On the pressure required for a given lattice parameter a of CaPd2 (cubic Laves)

At what pressure does the lattice parameter a of CaPd2 (cubic Laves) reach 7.6621 Å, to within 0.0070 Å? This question is addressed here by calculations with SevenNet-l3i5 in SevenNet 0.13.0. The set of settings at which calculations were possible is limited to 0, 1.5, 3, 4.5 and 6 GPa.

Calculated at 0 GPa, the value is 7.7538 Å. The search has so far produced a value that is too high. As pressure usually shortens the lattice parameters, the next run is made at 1.5 GPa, which returns 7.7143 Å. A linear estimate from the last two runs places the target near 3.5 GPa. The closest setting that can be used is 3 GPa, and there the value is 7.6779 Å. The last step moved the value in the right direction but not far enough, so the next calculation goes further, to 6 GPa. It gives 7.6122 Å. The target falls between the values found at 3 GPa and 6 GPa. An intermediate setting, 4.5 GPa, is chosen next and gives 7.6440 Å. The search ends without a suitable setting. Although 7.6621 Å lies between the results for 3 GPa and 4.5 GPa, which are adjacent among the available settings, both fall outside the tolerance. Of these, 3 GPa comes closest, giving 7.6779 Å, and a straight line between the two results would reach the target near 3.7 GPa.